Using PBEsol in FLEUR MaX-R8.1, we calculate the band gap of 12 crystals that contain caesium one at a time until we find one at 2.134 eV, within 0.200 eV. The crystal structures were relaxed beforehand with PBE, a different method from the one used for these values.

For each candidate we already know the mean atomic mass, as shown below.

| candidate | mean atomic mass (u) |
|---|---|
| CsAu (CsCl type) | 164.9 |
| Cs2RbYF6 (Fm-3m) | 55.4 |
| Cs2TaCl6 (Fm-3m) | 73.3 |
| Cs3Rb2Cl5 (P4/mmm) | 74.7 |
| CsCaYTe3 (Cmcm) | 107.4 |
| Cs2BaPbCl6 (P4/mmm) | 82.3 |
| Cs2NaBiF6 (Fm-3m) | 61.2 |
| CsBaI3 (cubic perovskite) | 130.2 |
| Cs2InCuI6 (Fm-3m) | 120.6 |
| CsSnBr3 (cubic perovskite) | 98.3 |
| Cs3RbF4 (Cmmm) | 70.0 |
| CsRbTeBr6 (F-43m) | 91.7 |

Among crystals that contain caesium, a higher mean atomic mass has mostly gone together with a smaller band gap in earlier results. That trend helps decide which candidate to try next. The search begins with CsSnBr3, with a band gap of 0.598 eV. That is too low, so the next candidate should have a lower mean atomic mass. We chose Cs3Rb2Cl5, whose mean atomic mass is 74.7 u, and it gives 4.720 eV. A linear estimate from the two most recent results gives a mean atomic mass of about 89.5 u. The nearest remaining crystal is CsRbTeBr6, with 91.7 u, and it gives 2.075 eV. The result lies close enough to 2.134 eV, which makes this crystal the one we wanted. The search ended after three runs.